## Which pressure gives SrLa2SnO6 (P2_1/c) the wanted volume per atom

I looked for the pressure at which the volume per atom of SrLa2SnO6 (P2_1/c) comes to 15.404 Å³, within 0.040 Å³, using PBEsol in SIESTA 5.4.2. The available settings for runs are 0, 1.5, 3 and 6 GPa, and no others.

Run one, at 3 GPa: 15.161 Å³.

The value so far is too low. Since pressure lowers the volume per atom, the next run was 1.5 GPa, which gave 15.383 Å³.

At 1.5 GPa the result, 15.383 Å³, meets the target of 15.404 Å³. That took two runs.